### Dependence of the density of states near the Fermi level of CoPdSe2 (R-3m) on biaxial strain in the (0001) plane

The task is to locate the biaxial strain in the (0001) plane for which the density of states near the Fermi level of CoPdSe2 (R-3m) equals 0.832 states/eV per atom, with a tolerance of 0.005 states/eV per atom. All runs use PBE in VASP 6.6.1. Calculations are available only at -2.4, -1.2, 0, +1.2 and +2.4 %, so the question can be answered only for these settings.

A first calculation is made at -1.2 % and gives 0.862 states/eV per atom.
The value is too high. Since one run alone does not indicate the direction, a second calculation follows at 0 %, yielding 0.890 states/eV per atom.
Drawing a straight line through the two most recent results puts the target near -2.5 %. The closest setting that can be used, -2.4 %, yields 0.834 states/eV per atom.
With this value inside the tolerance, no further runs are needed.